At which share of Se replaced by S does the entropy at 298 K of ZnSe (zinc blende) come to 36.20 J/(K·mol of atoms), within 0.30 J/(K·mol of atoms)? This is answered with calculations in VASP 6.6.1, using PBEsol. The available settings are limited to 0, 25, 50, 75 and 100 %.

The first run is at 50 %. It gives 32.78 J/(K·mol of atoms).
This is too low. With one run, the right direction is unknown. The second run uses 100 %. Its result is 29.28 J/(K·mol of atoms).
By a linear estimate, the target lies at about 1 %. We take the nearest available setting, 0 %. The result is 36.14 J/(K·mol of atoms).
The result lies within the tolerance. The search took three runs in total.